## Setting the band gap of CaTiO3 (I4/mcm) by varying the share of O replaced by S

Which share of O replaced by S gives CaTiO3 (I4/mcm) a band gap of 3.805 eV, within 0.050 eV? We address this with HSE06 calculations in the unnamed plane-wave code. Calculations are available only at 0, 16.7, 50, 83.3 and 100 %.

We start at 83.3 %. This gives 0.889 eV.

This is below the target. We probe a second setting, 16.7 %, to find the trend. The result is 3.709 eV.

The change moved toward the target but fell short. The next run goes further, to 0 %. This yields 3.840 eV.

The target, 3.805 eV, is thus met within the tolerance. In total the search took three runs.

By interpolation, the setting for exactly 3.805 eV is about 4.5 %.